It was to be found at which biaxial strain in the (0001) plane the volume per atom of YB2 (P6/mmm) comes to 12.538 Å³, within 0.020 Å³. For this, calculations were run with PBE in VASP. No runs can be made at settings other than 0, +0.8, +1.6 and +2.4 %.

A first run was made at 0 % and gave 12.083 Å³. It is known that stretching a crystal usually gives it more volume. With the current value too low, the search was therefore moved to +1.6 %, where 12.391 Å³ was found.

A linear estimate from the last two runs puts the target at about +2.36 %, so the nearest setting available, +2.4 %, was used next. It gave 12.547 Å³. This lies within the tolerance, and the search was stopped after three runs.

The runs referred to above are summarised in the following table, in the order in which they were performed.

```
strain (%)  volume per atom (Å³)
0                         12.083
1.6                       12.391
2.4                       12.547
```